The search covers 8 films that contain gold, and ends when a candidate with a maximum atomic spin moment of 6.84 μB, within 0.06 μB, is found. Each PBE calculation is done in the unnamed code. The candidates and their mean nearest-neighbour distance, taken from earlier calculations, are shown below.

| candidate | crystal structure | film | mean nearest-neighbour distance (Å) |
|---|---|---|---|
| Ni2AgAu(010) | C2/m | 6.9 Å | 2.55 |
| KEuAl2Au2(010) | Cm | 9.7 Å | 2.78 |
| Ni2Cu3Au(001) | – | 13 Å, Ni at the surface | 2.56 |
| CuAuPtRu(110) | Pmm2 | 6.7 Å | 2.64 |
| TiZn2Ni2Au(110) | P4mm | 8.4 Å | 2.51 |
| NiAu(10-10) | R-3m | 6.5 Å | 2.56 |
| CoCuAuPt(110) | Pmm2 | 6.7 Å | 2.60 |
| CoAu(110) | P4/mmm | 9.8 Å | 2.63 |

For films that contain gold, previous results suggest that the maximum atomic spin moment is mostly larger when the mean nearest-neighbour distance is larger, and the candidates are chosen with this in mind. First, Ni2Cu3Au(001) is calculated: 0.62 μB. The value is below the target. The next candidate has a larger mean nearest-neighbour distance: KEuAl2Au2(010), at 2.78 Å, which gives 6.84 μB. This crystal is therefore the one that was looked for, and no further candidates need checking.